What biaxial strain in the (0001) plane brings the in-plane stress of Hf3N2 (R-3m) to −4.4 GPa, within 0.9 GPa? This was settled by calculations with rev-vdW-DF2, using CP2K 2026.2. The settings at which runs are possible are limited to -2, -1, +1 and +2 %.

The first run, at +1 %, gave 4.3 GPa.

It is known that more stretching needs more tensile stress. With the current value too high, the search was therefore moved to −2 %, where −9.7 GPa was found.

A straight line through the last two runs reaches the target at about −0.9 %. The nearest available setting, −1 %, was run next and gave −4.6 GPa.

The target of −4.4 GPa is met within the tolerance, so no further runs were needed.